Al7Pt3 (Im-3m): the biaxial strain in the (110) plane that gives the wanted volume per atom

The biaxial strain in the (110) plane at which the volume per atom of Al7Pt3 (Im-3m) reaches 15.830 Å³, within 0.030 Å³, is sought by calculations with LDA in VASP. No settings other than -3, -2, -1 and 0 % were considered in the runs.

At 0 %, the first run yields 16.360 Å³. The result is too high, and stretching a crystal usually gives it more volume. The next setting is therefore -2 %, for which 16.038 Å³ is obtained. Linear estimation from the last two results gives about -3.3 %. At -3 %, the nearest setting available, 15.850 Å³ is obtained. The target of 15.830 Å³ is met within the tolerance, and the search is stopped.